I looked for the biaxial strain in its plane at which PtSe2 (single layer) has a film height of 2.54 Å, within 0.01 Å. The runs used PET-OMat-S in UPET. Keep in mind that the settings are limited to -0.75, 0, +0.75 and +1.5 %.

The first run, at 0 %, gave 2.60 Å. That is too high. One run doesn't tell which way to go, so I ran a second one at +1.5 %. It gave 2.54 Å. This lies within the tolerance of the target. The search took two runs.